At which biaxial strain in the (0001) plane does the minimum direct gap of ScAlGa2N4 (P3m1) come to 1.971 eV, within 0.020 eV? Calculations with LDA, carried out in GPAW, are used to answer this. Prior to the calculations, each crystal structure had been relaxed with PBE. The settings for which runs can be made are limited to 0, +1.2, +2.4 and +3.6 %. Values between or beyond these cannot be calculated.

Starting at 0 %, the calculation gives 2.447 eV.

The first run, at the extreme setting, gave a value that was too high, which leaves only one direction open. The run at +1.2 % comes next and yields 2.363 eV.

The direction was correct but the step was insufficient. At +2.4 %, further along, the result is 2.172 eV.

A linear estimate from the last two results places the target at about +3.7 %. The closest setting available, +3.6 %, gives 1.964 eV.

The target is thus met within the tolerance, and the search concludes after four runs.